# The strain along [110] under uniaxial stress at which GeSn (I-4m2) reaches a set volume per atom

The volume per atom of GeSn (I-4m2) depends on the strain along [110] under uniaxial stress. The aim is a value of 23.911 Å³, within 0.020 Å³. The runs use PBE in Quantum ESPRESSO. Calculations are available only at 0, +1.2, +2.4 and +3.6 %.

The first run is at 0 %. It gives 23.760 Å³. A result that is too low calls for a change of setting. The change is chosen because stretching a crystal usually gives it more volume. +2.4 % is taken next. It yields 24.053 Å³. The straight line through the last two points gives +1.2 %. The nearest possible setting is +1.2 %. There the value is 23.901 Å³. The target of 23.911 Å³ is reached within the tolerance. The search ends after three runs.